Aim of this experiment: find the biaxial strain in the (010) plane that brings the mean nearest-neighbour distance of Ge2SiN4 (P2_1/m) to 1.761 Å (tolerance 0.001 Å). Method: SevenNet-l3i5+D3(BJ), as implemented in SevenNet. Each run must use one of the settings -2.4, -1.6, -0.8 and 0 %. Other settings are not available.

We start at 0 % and obtain 1.781 Å. Known from physics: stretching a crystal usually moves its atoms apart. With the current value too high, the search moves to -0.8 % and obtains 1.774 Å. From a linear estimate through the two most recent runs, the target should lie at about -2.29 %. The next run is at -2.4 %, the nearest available setting, and gives 1.761 Å. The result is within the tolerance, which completes the search. In total we made three runs.